### Locating a crystal of a given bulk modulus among crystals of three elements

We ask which of 13 crystals of three elements has a bulk modulus of 186.7 GPa, within 7.0 GPa, and calculate the bulk modulus one candidate at a time with MACE-MPA-0 in MACE 0.3.16.

The following table collects the volume per atom of the candidates, taken from earlier calculations.

| candidate | structure | volume per atom (Å³) |
|---|---|---|
| Ca2Cr2O5 | P4/mmm | 12.4 |
| BaMgS2 | R-3m | 25.3 |
| Co6NiPd | Pmm2 | 11.5 |
| MnFe3B4 | Pm | 7.8 |
| Eu2MgO3 | Immm | 14.3 |
| GdTiO3 | cubic perovskite | 12.0 |
| Y2Sc5N7 | C2/m | 12.5 |
| Pd3PtSi4 | Amm2 | 14.2 |
| NaGa2Cd | Heusler | 21.7 |
| Mg2AgPt | P4/mmm | 17.2 |
| Ba2SrSi6 | C2/m | 24.8 |
| Co2NiSi2 | P3m1 | 11.9 |
| MgFeTe2 | P-4m2 | 31.4 |

The choice follows a trend in earlier results for crystals of three elements: a larger volume per atom usually comes with a lower bulk modulus. Pd3PtSi4 comes first and gives 161.3 GPa. The result falls short of the target. We therefore pick Co2NiSi2, whose volume per atom is smaller at 11.9 Å³, and obtain 192.6 GPa. That matches the target of 186.7 GPa, and the search stops after two runs.